Aim: to find the biaxial strain in the (100) plane at which the strain normal to the plane of MgZnCl4 (C2/m) reaches 1.19 %, within 0.10 %. Method: MACE-MPA-0+D3(BJ) calculations in MACE. Calculations can be carried out at the following settings only: -1.6, -0.8, +0.8 and +1.6 %.

At +0.8 % the first result is -0.56 %.

At this stage the result is too low, and a crystal that is stretched in a plane usually gets thinner across it. Setting -1.6 % is therefore run next. It gives 1.16 %. The result agrees with the target of 1.19 % to within the tolerance, so the search is complete after two runs.